## Choice of the strain along [1-100] under uniaxial stress for a wanted volume per atom in HfSe2 (CdI2 type)

The task is set for HfSe2 (CdI2 type). At which strain along [1-100] under uniaxial stress does its volume per atom come to 25.91 Å³, within 0.03 Å³? Calculations with rVV10 in the unnamed plane-wave code are used to answer this. The runs are limited to -1.6, -0.8, 0, +0.8 and +1.6 %.

The search is started at -0.8 %. The result is 25.65 Å³. 0 % is chosen next. The reason is that the current value is too low and stretching a crystal usually gives it more volume. The run at 0 % gives 25.78 Å³. From a linear estimate, the target is expected near +0.80 %. So +0.8 % is used, as the closest setting. The result is 25.91 Å³. The tolerance is met, so no further runs are needed.